At which strain along [100] under uniaxial stress does HgCdTe2 (Pmc2_1) reach a volume per atom of 35.248 Å³, within 0.020 Å³? We determine this by AM05 calculations with SIESTA 5.4.2. No settings other than 0, +1.2, +2.4 and +3.6 % can be used for a run.

The starting point is +3.6 %, with a result of 35.471 Å³. Known from physics: stretching a crystal usually gives it more volume. With the current value too high, the search moves to +1.2 % and obtains 35.237 Å³. The result is within the tolerance, which completes the search. In total we made two runs.